Target: a density of 4.201 g/cm³ for TaNbS5 (Imma), within 0.006 g/cm³. Setting to vary: pressure. Each value is calculated with PET-OMat-S in UPET. The setting is limited to a fixed set. It can take 0, 0.5, 1, 1.5 and 2 GPa, and nothing in between.

We start at 0 GPa. The result is 4.111 g/cm³. So far the value is too low. Physics helps here: pressure raises the density. The next run therefore uses 0.5 GPa and gives 4.141 g/cm³. From the last two runs, a linear estimate gives about 1.50 GPa. The closest setting we can use is 1.5 GPa. This gives 4.200 g/cm³. That is close enough to 4.201 g/cm³. We stop here.